## Screening crystals that contain vanadium for a chosen formation energy

Let's find a crystal among 12 crystals that contain vanadium whose formation energy is -0.9914 eV/atom, within 0.0900 eV/atom. We run Quantum ESPRESSO with PBEsol on one candidate at a time.

Each candidate's mean nearest-neighbour distance is already known from earlier calculations, and the table collects them:

| candidate | mean nearest-neighbour distance (Å) |
|---|---|
| NbV2Pt (Ama2) | 2.497 |
| V3Ag (Cu3Au type) | 2.702 |
| NbVN2 (P321) | 1.995 |
| NaVMnF6 (P4_2nm) | 1.991 |
| Nb2VN3 (Immm) | 2.115 |
| VTlO3 (R-3) | 1.780 |
| LiVO2 (R-3m) | 2.007 |
| V3Ga3N8 (P-6) | 1.790 |
| ZrVB4 (Immm) | 1.975 |
| Mg2VBO6 (R3) | 1.647 |
| Hf2V3N5 (R-3m) | 2.115 |
| VCu3Se3S (R3m) | 2.273 |

Earlier results for crystals that contain vanadium show that those with a larger mean nearest-neighbour distance mostly have a higher formation energy, and we use this to guide the choice. First up is V3Ga3N8, with a formation energy of -0.5620 eV/atom. The result exceeds the target, so a smaller mean nearest-neighbour distance is needed. Mg2VBO6 has 1.647 Å and gives -2.5540 eV/atom. From the last two results, a straight line says we need a mean nearest-neighbour distance of roughly 1.759 Å. Among the remaining crystals, VTlO3 is nearest with 1.780 Å. Its result is -1.4407 eV/atom. Let's take stock after three runs. Going by the results so far and the rule we used to steer the search, the crystal we want should have a mean nearest-neighbour distance between 1.780 Å and 1.790 Å. None of the candidates we haven't tried yet falls in that window, so the search ends here without a match. The closest we got was V3Ga3N8, at -0.5620 eV/atom.